# Setting the lattice parameter c of ZnGeN2 (Pna2_1) by adjustment of the share of Ge replaced by Si

To find the share of Ge replaced by Si that brings the lattice parameter c of ZnGeN2 (Pna2_1) to 5.072 Å within 0.008 Å, a series of PBEsol calculations was run in VASP. Calculations are, however, available only at 0, 25, 50, 75 and 100 %, so the answer must be drawn from these settings alone.

The calculation at 100 % returns 5.029 Å.

At the extreme setting tried first, the value came out too low. This leaves only the settings on one side of it, and of these 75 % is the next to be tried, yielding 5.068 Å.

This falls within the tolerance, and the search concludes after two runs.